Among 13 films that contain calcium, one was sought with an ionisation energy of 4.083 eV, within 0.200 eV. The PBE calculations, run in GPAW, took one candidate at a time. For each candidate, the band gap was known from previous calculations. These values are collected in the following table.

| candidate | crystal structure | film | band gap (eV) |
|---|---|---|---|
| CaZn2Sb2(10-11) | P-3m1 | 10.4 Å | 0.46 |
| CaPbO2(100) | Pmma | 7.4 Å | 1.44 |
| CaAl2SiPb(11-20) | P3m1 | 8.7 Å | 0.21 |
| CaClF(11-20) | P6_3/mmc | 7.8 Å | 5.29 |
| CaWO4(001) | I4_1/a | 5.8 Å | 4.23 |
| CaLiAs(10-10) | P-62m | 6.2 Å | 0.55 |
| Ca2As(100) | I4/mmm | 4.6 Å | 0.19 |
| CaV2O6(110) | C2/m | 3.5 Å | 2.61 |
| Sr3Ca6BiSb2P3(110) | – | 9 Å, Sb at the surface | 0.34 |
| CaCdF4(100) | Pmmn | 7.8 Å | 3.83 |
| Ca3Sn2Br10(001) | – | 11 Å, Sn at the surface | 2.92 |
| CaZn2As2(11-20) | P-3m1 | 6.3 Å | 0.60 |
| CaLaAlO4(100) | I4mm | 9.3 Å | 2.75 |

For films that contain calcium, earlier results suggested that a larger band gap usually meant a higher ionisation energy, so the search followed that lead.

The search began with Ca3Sn2Br10(001), which gave 6.210 eV. The value was too high, pointing to a smaller band gap. The next candidate, CaZn2As2(11-20) with 0.60 eV, gave 4.228 eV. The match was close enough to 4.083 eV, and the search among the crystals ended with this one.